## Which biaxial strain in the (100) plane gives ZrSiO4 (I4_1/amd) the required band gap

We search for the biaxial strain in the (100) plane that brings the band gap of ZrSiO4 (I4_1/amd) to 4.366 eV within 0.020 eV, using PW91 in VASP. Before these runs, PBE relaxes each crystal structure. The available runs cover -1.5, 0, +1.5 and +3 % and no settings in between.

Starting at +1.5 %, the result is 4.470 eV. That is too high, and one run does not show which way to go, so the second run uses +3 %. It gives 4.360 eV.

That meets the target of 4.366 eV within the tolerance, and the search stops. Interpolating the results gives about +2.92 % for exactly 4.366 eV.